**Finding a crystal with a set minimum direct gap among crystals that contain cadmium**

Runs with LDA in CP2K 2026.2 are used to find a crystal with a minimum direct gap of 2.3 eV, within 0.1 eV. There are 10 crystals that contain cadmium to choose from, and they are calculated one at a time. These calculations start from structures relaxed with PBE.

The following table gives the mean atomic mass of each candidate, known beforehand.

```
candidate	structure	mean atomic mass (u)
Cd4B3SbO10	Cm	42.4
Cd3TeSeS	Cm	96.0
MgZnCdO3	P3m1	41.7
Zn3Cd2TeSe4	Imm2	86.4
Ca2ZnCdO4	Pm	40.2
CdS	P6_3mc	72.2
ZnCd5Se6	R3	91.8
Cd5Te3Se2	Cm	110.3
ScInCdO4	R3m	48.0
CdAl2O4	spinel	32.9
```

Within crystals that contain cadmium, the minimum direct gap is mostly smaller where the mean atomic mass is higher. This rule from earlier results directs the search. The search starts with CdS. The result is 0.7 eV. Too low a value calls for a lower mean atomic mass. The next candidate is CdAl2O4, at 32.9 u. The result is 2.5 eV. A straight line through the last two results puts the target at a mean atomic mass of about 37.3 u. Among the remaining candidates, Ca2ZnCdO4 comes nearest, at 40.2 u. It gives 1.5 eV. The search ends without a match. The results so far place the wanted mean atomic mass between 32.9 u and 40.2 u. None of the untried candidates has a mean atomic mass in that range. The closest result is that of CdAl2O4, at 2.5 eV. The search used three runs in total.